Which of 8 crystals of space group Fd-3m has a density of 1.964 g/cm³, within 0.100 g/cm³? We calculate the density one candidate at a time with PBEsol+D3(BJ) in GPAW 26.7.0.

Below, each candidate appears with its mean atomic mass, which is already known.

| candidate | mean atomic mass (u) |
|---|---|
| SnO2 | 50 |
| CO2 | 15 |
| LiAl | 17 |
| LiCd | 60 |
| LiZn | 36 |
| SiO2 | 20 |
| GeO2 | 35 |
| LiGa | 38 |

Earlier results for crystals of space group Fd-3m show that those with a higher mean atomic mass mostly have a higher density. We use this to guide the choice.

Candidate one: LiZn. Result: 4.583 g/cm³.

The last value is too high. A lower mean atomic mass points to LiAl, at 17 u, which gives 1.862 g/cm³.

A straight line through the last two results puts the target at a mean atomic mass of about 18 u. Of the remaining candidates, SiO2 comes closest, with 20 u, and gives 1.921 g/cm³.

The result is close enough to 1.964 g/cm³, so we have found the crystal we were after.